## A screen of crystals that contain germanium by band gap

The candidates are 8 crystals that contain germanium, and the target is a band gap of 0.53 eV, within 0.07 eV. Calculations with PBE in SIESTA treat them one at a time. Geometries come from a separate, earlier relaxation with PBEsol.

Known values of mean atomic mass for the candidates are as follows.

| candidate | structure | mean atomic mass (u) |
|---|---|---|
| Sr10Si3Ge3 | F222 | 74 |
| Co2Ru2Si3Ge | Pm | 60 |
| Ni2PdPtSiGe3 | Pm | 83 |
| GeO2 | Pbcn | 35 |
| GeSn3Pb4 | Cm | 157 |
| Si2Ge | P-3m1 | 43 |
| SiGe4 | C2/m | 64 |
| SiGeO4 | I-4m2 | 27 |

For crystals that contain germanium, earlier results link a higher mean atomic mass with a smaller band gap in most cases, which indicates where to look next. The search opens with GeSn3Pb4, at 0.00 eV. This is too low, so a crystal with a lower mean atomic mass is next: Ni2PdPtSiGe3, with 83 u. It gives 0.00 eV. The next candidate, SiGe4, has a lower mean atomic mass of 64 u, chosen because the last result was too low. Its result is 0.49 eV. This is the crystal that matches 0.53 eV, found after three runs.